Finding the pressure at which CuI (zinc blende) reaches a given minimum direct gap

Calculations with G0W0@PBE in VASP are used to find the pressure that brings the minimum direct gap of CuI (zinc blende) to 2.211 eV, within 0.006 eV. The crystal structures were relaxed with PBEsol beforehand. Calculations are available only at the following settings: 0, 0.5, 1 and 2 GPa.

The first run, at 0 GPa, gives 2.151 eV.

Because the first setting lay at the limit of the range and the value came out too low, only one side is left to search. The run at 1 GPa gives 2.207 eV. The target of 2.211 eV is thus met within the tolerance, and the search stops here.